Which of the 9 crystals of space group Amm2 has a band gap of 0.659 eV? A result within 0.040 eV is accepted, and the band gap is obtained for each candidate separately from PBE+D3(BJ) calculations in GPAW. Prior to these calculations, each crystal structure was relaxed with PBE. The following table gives the known mean atomic mass of every candidate.

```
candidate  mean atomic mass (u)
Cd4SeS3                   78.10
KNa2Se3                   53.67
InAg2                    110.19
KNa2S3                    30.21
InCu2                     80.64
Al3InSb4                  85.35
InAu2                    169.59
Al3InAs4                  61.93
Hg4SeS3                  122.19
```

The selection is guided by earlier results for crystals of space group Amm2, in which a higher mean atomic mass mostly accompanies a smaller band gap. Cd4SeS3 is calculated first. The result is 0.800 eV. This is too high, so a crystal with a higher mean atomic mass is taken next: Al3InSb4, whose mean atomic mass is 85.35 u. It gives 0.680 eV. The search is concluded here, as this crystal gives the required value.